This entry records the search for the biaxial strain in the (111) plane at which the density of TiPtGe (half-Heusler) reaches 10.09 g/cm³, within 0.01 g/cm³. Each run is an r2SCAN calculation performed in the unnamed code. Calculations are available only at the following settings: -1, -0.5, 0, +0.5 and +1 %.

The first run, at +0.5 %, gives 9.90 g/cm³.

So far the result is too low. It is known that stretching a crystal usually lowers its density. The search therefore moves to -0.5 %, which yields 10.03 g/cm³.

A straight line through the last two runs reaches the target at about -0.96 %. The nearest available setting is -1 %, which gives 10.09 g/cm³.

The result is within the tolerance, so no further run is needed. In total, three runs were made.